The lattice parameter c of Mo2SiGe3 (Pm) should come to 8.36 Å, within 0.01 Å. Runs with r2SCAN in VASP 6.6.1 search for the pressure that gives it. Calculations can be done at 0, 5, 10 and 15 GPa and at no other settings.

The first run, at 5 GPa, gives 8.47 Å. Because pressure usually shortens the lattice parameters, a value that is too high points to 15 GPa as the next setting. It gives 8.37 Å. The result is within tolerance, which ends the search after two runs.